At what biaxial strain in the (001) plane does the density of Ta3NbO10 (Cm) reach 6.91 g/cm³, to within 0.01 g/cm³? Calculations with PBEsol in VASP answer the question. The calculations can only be run at a fixed set of settings, however: -1.6, -0.8, 0, +0.8 and +1.6 %.

At 0 %, the starting point, the result is 6.84 g/cm³. Because stretching a crystal usually lowers its density, a value that is too low points towards -1.6 %. Running that setting yields 6.99 g/cm³. If the last two results are joined by a straight line, the target lies at about -0.75 %. The nearest setting available, -0.8 %, gives 6.91 g/cm³. That is within the tolerance, so the search stops here.